We determine the biaxial strain in the (001) plane at which the volume per atom of ZrNb3 (Cmmm) reaches 19.692 Å³ to within 0.030 Å³, using PET-OMat-S calculations in UPET 0.3.1. No settings other than -2.4, -1.2, 0, +1.2 and +2.4 % were included in the calculations.

A first run is performed at 0 % and gives 19.351 Å³.

The result to date is too low. It is established that stretching a crystal usually gives it more volume, so the search continues with +2.4 %, for which a value of 19.674 Å³ is obtained. The target is reproduced within the tolerance, and the search terminates at this point.